The task is to identify, from 12 single layers, a crystal whose ionisation energy equals 5.7 eV within 0.1 eV. I proceed candidate by candidate, calculating the ionisation energy with PBE0@PBE in GPAW 26.7.0. The crystal structures used here had previously been relaxed with PBEsol.

The following table summarises the band gap of each candidate, taken from calculations carried out earlier.

| candidate | band gap (eV) |
|---|---|
| CaHBr | 6.231 |
| InI3 | 3.452 |
| PtSnSe2S2 | 2.161 |
| InCl3 | 6.186 |
| ZrHfSe4 | 1.794 |
| Ga5In3Se8 | 3.313 |
| NaInI4 | 3.119 |
| Al4Ga2Se5S | 3.553 |
| PbP | 1.587 |
| LiIO4 | 5.554 |
| InBr3 | 4.967 |
| BaSrI2F2 | 6.283 |

My choice is guided by earlier results for single layers, in which those with a larger band gap mostly also show a higher ionisation energy. For Al4Ga2Se5S, the first candidate, I obtain 6.8 eV. As the value is too high, I went on to PtSnSe2S2, whose band gap of 2.161 eV is smaller. The calculation gives 6.3 eV. Since the value exceeds the target, the next candidate should have a smaller band gap. I chose PbP (1.587 eV) and obtained 5.7 eV. With this, I have found the crystal sought. The search took three runs.